Among 12 crystals of space group P31m that contain nitrogen, a crystal with a mean nearest-neighbour distance of 2.1712 Å, within 0.0200 Å, was sought. Candidates were calculated one after another using MACE-MPA-0 in MACE.

Values of mean atomic mass, available in advance for all candidates, are listed here.

```
candidate      mean atomic mass (u)
AlGa2B3P3N3                    27.8
Al6As3P2N                      38.6
AlIn5N6                        57.1
ScAl2B3N6                      17.9
Mg3Si2GeP3N3                   28.1
AlGa2In3N6                     49.6
Ga6As3P2N                      59.9
YSc3Ga3In2N9                   43.8
Mg3SiGe2P3N3                   31.8
AlGa3In2N6                     45.8
TiAlN                          29.6
Al2Ga3InSb3N3                  65.4
```

For crystals of space group P31m that contain nitrogen, earlier results indicated that mean nearest-neighbour distance mostly rose with mean atomic mass, with a higher mean atomic mass giving a larger mean nearest-neighbour distance. Candidates were chosen accordingly.

The first calculation, for AlGa2In3N6, gave 1.9833 Å. The value was too low. The search moved to a higher mean atomic mass with Al2Ga3InSb3N3 (65.4 u), which gave 2.1896 Å. Al2Ga3InSb3N3 reached the target of 2.1712 Å with a result of 2.1896 Å.